**Target band gap for ZnTe (wurtzite): scan of thickness of a film with (10-10) faces**

Sought: the thickness of a film with (10-10) faces at which ZnTe (wurtzite) has a band gap of 2.606 eV, within 0.050 eV. Calculations with GLLB-SC in GPAW. Prior structure relaxation: PBE. The available settings are limited to 3.8, 7.5, 11.3 and 15.1 Å.

At 7.5 Å: 2.826 eV.

The value is too high, and the direction is not yet known. A second run at 11.3 Å gives 2.592 eV. The search is complete after two runs, as this result lies within tolerance.